## Setting the in-plane stress of MnNi6Pt5 (P4/mmm) by means of the biaxial strain in the (001) plane

I searched for the biaxial strain in the (001) plane at which the calculated in-plane stress of MnNi6Pt5 (P4/mmm) equals 1.8 GPa within 0.4 GPa. All runs used r2SCAN in VASP 6.6.1. I could run the calculations only at the following settings: -2, -1, +1 and +2 %.

I began at +2 %, which gave 3.1 GPa. It is known that more stretching needs more tensile stress. Because the current value was too high, this pointed to -1 % as the next setting, and the run there gave -2.3 GPa. The last two runs, joined by a straight line, point to about +1.3 %. I therefore calculated at +1 % and obtained 1.9 GPa. The result meets the target of 1.8 GPa within the tolerance, which ended the search after three runs.

All of the calculations discussed above are summarised in the following table in order of execution.

```
strain (%)	in-plane stress (GPa)
2	3.1
-1	-2.3
1	1.9
```